The target was an effective hole mass of 1.098 mₑ, with a tolerance of 0.070 mₑ, and the candidates were 8 crystals of space group Pnma. Each run used GLLB-SC in GPAW and covered a single candidate. The calculations started from structures that had been relaxed with r2SCAN. Earlier calculations had given the minimum direct gap for every candidate. These values are collected in the following table.

```
candidate  minimum direct gap (eV)
As2Se3                         1.3
Bi2Se3                         1.9
BiSeI                          2.8
NaTaO3                         4.6
K2ZrO3                         7.6
CuSbSe2                        1.5
KTaO3                          4.3
CdSnO3                         2.6
```

For crystals of space group Pnma, earlier results indicated that a larger minimum direct gap mostly went with a larger effective hole mass. We used this to choose among the candidates.

The search started with Bi2Se3. Its effective hole mass was 0.641 mₑ. The last value fell short of the target, so BiSeI, with its larger minimum direct gap of 2.8 eV, was calculated next, giving 1.078 mₑ. The value was close enough to 1.098 mₑ, and the search stopped with this crystal.